# Searching crystals that contain boron for a target formation energy

Here we go through 13 crystals that contain boron, calculating the formation energy of one at a time with RPBE in SIESTA, until one reaches -1.2990 eV/atom within 0.0300 eV/atom.

The volume per atom of each candidate is known from previous calculations and is given in the table.

```
candidate    structure  volume per atom (Å³)
B2SbP             P3m1                15.405
In3B5C            Amm2                13.446
OsB2              Pmmn                 9.337
B2PN             P-4m2                 8.921
BN            wurtzite                 6.025
ReB2              Pmmn                 9.310
BSb        zinc blende                19.079
Fe2BSb            P2_1                14.633
Ru2BSb            P2_1                16.162
Os2BSb            P2_1                16.897
Mg3B5C            Amm2                 9.493
B2PN              P3m1                 9.005
InB6Sb7            R3m                21.921
```

For crystals that contain boron, earlier results suggest that the volume per atom and the formation energy tend to rise together. That helps in choosing which candidate to try. Our first choice is Fe2BSb, with a result of 0.2491 eV/atom. We need a lower value, so we choose BN with its smaller volume per atom of 6.025 Å³. It gives -1.2851 eV/atom. With -1.2851 eV/atom, BN meets the target of -1.2990 eV/atom, after two runs.